### Locating the biaxial strain in the (0001) plane at which Si3Ge (P3m1) attains a prescribed density

We ask what biaxial strain in the (0001) plane brings the density of Si3Ge (P3m1) to 3.091 g/cm³, allowing a deviation of 0.009 g/cm³. The answer is sought through calculations with CHGNet 0.3.0 in the chgnet package. It should be kept in mind that the available settings are restricted to -2.4, -1.2, 0, +1.2 and +2.4 %, and no calculation can be performed between or beyond them.

A first calculation at +1.2 % yields 3.026 g/cm³.

It is known that stretching a crystal usually lowers its density. With the current value too low, this fixes the side on which the search must continue, and the run with 0 % returned 3.070 g/cm³.

The change was in the right direction but fell short, and a run at -1.2 %, further along, gives 3.116 g/cm³.

Although the results for -1.2 % and 0 %, which are neighbours among the available settings, bracket 3.091 g/cm³, neither falls within the tolerance, and the search closes without success. The closer result belongs to 0 %, at 3.070 g/cm³, and a linear interpolation places the target at roughly -0.5 %.